Search over thickness of a film with (100) faces for a chosen minimum direct gap of YSc2InN4 (I4/mmm)

This search looks for the thickness of a film with (100) faces at which the minimum direct gap of YSc2InN4 (I4/mmm) equals 1.187 eV within 0.010 eV. Each run is a PBEsol calculation in VASP 6.6.1. Only the following settings can be used for a run: 4.6, 7, 9.3 and 11.6 Å.

At 7 Å, the first calculation yields 1.009 eV.

Too low so far. I need a second point to see the direction, and the run at 9.3 Å gives 0.914 eV.

Since the result moved away from the target, I go the other way, to 4.6 Å, and get 1.192 eV.

The value is within the tolerance, which completes the search in three runs.